Calculations with MACE-MPA-0+D3(BJ), carried out in MACE, were used to determine the biaxial strain in the (0001) plane at which the in-plane stress of Mo2TeS3 (P-6m2) equals 2.605 GPa within 0.500 GPa. The search is restricted to the computed settings, namely -2, -1, +1 and +2 %.

The run at −1 %, the first of the series, gives −2.844 GPa. As more stretching needs more tensile stress, and the value obtained so far was too low, the search continued with +2 %. The result was 4.745 GPa. From the last two points, a linear estimate puts the target at roughly +1.2 %. The nearest setting is +1 %, where the result is 2.544 GPa. With this result the target of 2.605 GPa is met within the tolerance, and the search ends.